### Searching crystals of space group C2/m for a target net spin moment per atom

Which of 11 crystals of space group C2/m has a net spin moment per atom of 0.12 μB, within 0.03 μB? We calculate the net spin moment per atom with PBE in GPAW, one candidate after another. Before these calculations, the crystal structures are relaxed with PBEsol.

The following table shows the density of states near the Fermi level of each candidate, taken from earlier calculations.

| candidate | DOS within 0.2 eV of the Fermi level (states/eV per atom) |
|---|---|
| Sr2NbRuO6 | 0.3 |
| CaHfMn4Si4 | 0.5 |
| Co3NiIr2 | 1.3 |
| TaFeSi2Pb2 | 0.6 |
| Co6Pd | 1.0 |
| TaMnSi2Pb2 | 0.6 |
| VBiTe4 | 0.8 |
| MnCuB8 | 0.3 |
| Co5Si3Ge2 | 0.6 |
| CoCuAu2 | 0.9 |
| LaCoP3 | 0.6 |

The choice follows a trend from earlier results for crystals of space group C2/m: where the density of states near the Fermi level is higher, the net spin moment per atom is mostly larger as well. We calculate VBiTe4 first and obtain 0.22 μB. This is too high, so we turn to a crystal with a lower density of states near the Fermi level: TaFeSi2Pb2, with 0.6 states/eV per atom, which gives 0.36 μB. With TaFeSi2Pb2, the search moves away from the target instead of toward it, so the density of states near the Fermi level is not the only factor. To bring the result down, we take a crystal with a lower density of states near the Fermi level, namely CaHfMn4Si4 at 0.5 states/eV per atom. Its result is 0.68 μB. The result for CaHfMn4Si4 moves away from the target, against the rule of thumb, so the density of states near the Fermi level does not decide the matter on its own. To bring the result down, we take a crystal with a lower density of states near the Fermi level, namely Sr2NbRuO6 at 0.3 states/eV per atom. Its result is 0.10 μB. The result matches the target within the tolerance, which identifies this crystal as the one sought.